Ti2O (CdI2 type): finding the pressure that gives the wanted lattice parameter a

Goal: a lattice parameter a of 2.963 Å for Ti2O (CdI2 type), within 0.002 Å, by adjusting the pressure. Calculations: PBE, CP2K 2026.2. Runs are possible at 0, 2, 4 and 6 GPa and at no other settings.

At 0 GPa the result is 2.978 Å. The result so far is too high. Since pressure usually shortens the lattice parameters, I moved to 2 GPa, which gives 2.967 Å. I kept going the same way, to 4 GPa, and got 2.956 Å. No available setting hits the target. The results for 2 GPa and 4 GPa bracket 2.963 Å, yet both miss the tolerance. I note 2 GPa as the closest, at 2.967 Å, and a linear interpolation puts the target at roughly 2.7 GPa.